The aim was to find which of 9 crystals with the half-Heusler structure had an elastic constant C12 of 127.6 GPa, within 3.0 GPa. The elastic constant C12 was calculated for one candidate at a time with SevenNet-0 in SevenNet 0.13.0.

Earlier calculations had already given the volume per atom for every candidate, as shown in the following table.

```
candidate,volume per atom (Å³)
CoSiGe,13.838
ScNiSb,19.147
ErAgSn,25.347
AlCuAu,17.260
TiAlCu,16.344
TaNiSi,14.888
ZrCoAs,16.859
KNaO,18.843
CoPtSi,14.113
```

Candidates were chosen using a trend seen in earlier results for crystals with the half-Heusler structure, where a larger volume per atom mostly came with a lower elastic constant C12.

The first candidate was TiAlCu, with an elastic constant C12 of 83.6 GPa. The value fell short of the target, so the search moved to a smaller volume per atom, taking CoSiGe (13.838 Å³). It gave 127.1 GPa. This crystal satisfied the target within the tolerance, and no further candidates were checked.